## Searching crystals of space group R3 that contain oxygen for a given minimum direct gap

Using PW91 in FLEUR MaX-R8.1, I calculate the minimum direct gap of 9 crystals of space group R3 that contain oxygen one by one until one comes to 4.60 eV, within 0.07 eV. All calculations start from structures relaxed with another method, PBE. The following table gives the known mean atomic mass of every candidate.

```
candidate  mean atomic mass (u)
Mg2HfGeO6                  39.6
ScIn3O6                    48.5
Li2TaNbO6                  38.4
Sc3InO6                    34.6
Mg2SiGeO6                  24.5
LaSc3O6                    37.0
Mg2SiSnO6                  29.1
Al3BiO6                    38.6
Al3GaO6                    24.7
```

Earlier results for crystals of space group R3 that contain oxygen show that those with a higher mean atomic mass mostly have a smaller minimum direct gap. I use this to choose the next candidate. The first candidate is Al3BiO6, and its minimum direct gap comes out as 2.83 eV. This is too low, so I take a crystal with a lower mean atomic mass next: Al3GaO6, whose mean atomic mass is 24.7 u. It gives 4.65 eV. This is the crystal I was after, which ends the search.